Which of 10 crystals of four elements has a formation energy of -2.776 eV/atom, within 0.070 eV/atom? The formation energy is calculated with PBEsol in VASP, one candidate at a time.

The candidates are listed below together with their known mean atomic masses.

```
candidate,structure,mean atomic mass (u)
TiTa8AlC6,P-6m2,99.7
Al3Ga2As4P,R3m,55.1
Ti2TaNbN4,Pmm2,53.2
Ta3Nb3CN2,P3m1,95.7
ZrTiSe3S,Amm2,68.0
SrTi2GeO6,P4mm,35.2
GaIn4Sb4N,Cm,103.0
MgCu2WO6,R3,43.1
ZrCrAgS4,Imma,54.2
CoCuPtRu,P4mm,104.7
```

The search is guided by earlier results for crystals of four elements, in which those with a higher mean atomic mass mostly also have a higher formation energy.

The search starts with Ta3Nb3CN2, which gives a formation energy of -0.858 eV/atom. With the value too high, a candidate with a lower mean atomic mass follows. SrTi2GeO6, whose mean atomic mass is 35.2 u, gives -2.781 eV/atom. The crystal therefore meets the condition, and no further candidates need to be checked.